Finding the share of Mg replaced by Cd that gives MgZnO2 (R3m) a specified volume per atom

This problem asks for the share of Mg replaced by Cd that brings the volume per atom of MgZnO2 (R3m) to 12.40 Å³, within 0.10 Å³. Each run is a PBEsol calculation in the unnamed code. The settings for which runs can be made are limited to 0, 33.3, 66.7 and 100 %. Values between or beyond these cannot be calculated.

At 0 %, the first calculation yields 11.83 Å³. The first run, at the extreme setting, gave a value that was too low, which leaves only one direction open. The run at 66.7 % comes next and yields 13.10 Å³.

A linear estimate from the last two results places the target at about 30 %. The closest setting available, 33.3 %, gives 12.43 Å³. The result agrees with the target of 12.40 Å³ within the tolerance, so the search is complete after three runs.

The runs described above are listed in the table below, in the order in which they were carried out.

```
share replaced (%)  volume per atom (Å³)
0                                  11.83
66.7                               13.10
33.3                               12.43
```